The aim is to find, among 15 crystals of three elements, a crystal whose effective electron mass is 0.481 mₑ, to within 0.030 mₑ. Candidates are calculated one after the other using PBE in the unnamed code.

Earlier calculations already give the band gap for every candidate, as listed here.

```
candidate         structure  band gap (eV)
KBiO2                  R-3m          0.932
HfSi4C5                P3m1          1.085
ScAuO2                 R-3m          1.834
Al6AsP5                P31m          1.907
ZrHf2N4                  Pm          2.223
YGa2N3                 P3m1          1.228
LaAlO3     cubic perovskite          3.498
ZrHfO4               I4_1/a          4.308
ScNbO4                 Cmmm          2.126
YAlO3                  Imma          4.405
HfSi2N4                  Cc          1.876
InCu7O4                C2/m          0.519
Hf3SnO8               I-42m          3.596
HfWO5                  Pmm2          1.133
VAgO3                 Fd-3m          0.594
```

As a guide, earlier results show that crystals of three elements with a larger band gap mostly have a larger effective electron mass.

The first candidate is ScNbO4, and its effective electron mass comes out as 0.878 mₑ. Since the result is above the target, a crystal with a smaller band gap comes next. InCu7O4, at 0.519 eV, gives 0.213 mₑ. A linear estimate from the last two results points to a band gap of about 1.167 eV. HfWO5, at 1.133 eV, is the nearest of those left, and its result is 0.659 mₑ. A straight line through the last two results puts the target at a band gap of about 0.888 eV. Of the candidates left, KBiO2 comes nearest, at 0.932 eV, and gives 0.352 mₑ. Since the result is below the target, a crystal with a larger band gap comes next. HfSi4C5, at 1.085 eV, gives 0.507 mₑ. So this is the crystal in question, and the search stops after five runs.